The aim is to find the biaxial strain in its plane at which the mean nearest-neighbour distance of GaS (single layer) reaches 2.400 Å, to within 0.006 Å. Calculations with PET-OMat-S in UPET 0.3.1 are used for this. The choice of setting is confined to 0, +1.2, +2.4 and +4.8 %.

The search starts at 0 %, which gives 2.361 Å. The value so far is too low. Since stretching a crystal usually moves its atoms apart, the next setting is +1.2 %, which gives 2.375 Å. The straight line through the two most recent runs meets the target at about +3.3 %. At +2.4 %, the nearest setting, the result is 2.388 Å. The last step helped but did not reach the target. The next run, at +4.8 %, gives 2.416 Å. No setting meets the target. +2.4 % and +4.8 % are neighbours, and 2.400 Å lies between their results, but neither is within the tolerance. The closest is +2.4 %, at 2.388 Å. A straight line between the two reaches 2.400 Å at about +3.4 %.